Task: among 11 crystals of space group Fm-3m, find one with a mean nearest-neighbour distance of 3.14 Å (tolerance 0.04 Å). Method: PET-OMAD-S, in UPET 0.3.1, one candidate per run.

The mean atomic mass of each candidate is already known:

```
candidate,mean atomic mass (u)
K2AuBiI6,125
ScTaPb2S6,83
Cs2NaScI6,110
NbV3,61
Rb2TeCl6,57
Ba2CaMoO6,51
K2TaAsO6,43
RbKMg2F6,29
Rb2SbCl6,56
Sr2FeH6,26
Ba2TiTaO6,60
```

Earlier results for crystals of space group Fm-3m show that those with a higher mean atomic mass mostly have a larger mean nearest-neighbour distance. This guides the choice among the candidates. For Ba2CaMoO6, the first candidate, the mean nearest-neighbour distance is 2.16 Å. Too low. Next candidate, higher in mean atomic mass: K2AuBiI6 (125 u), with 3.15 Å. This crystal is the one sought, and the search ends.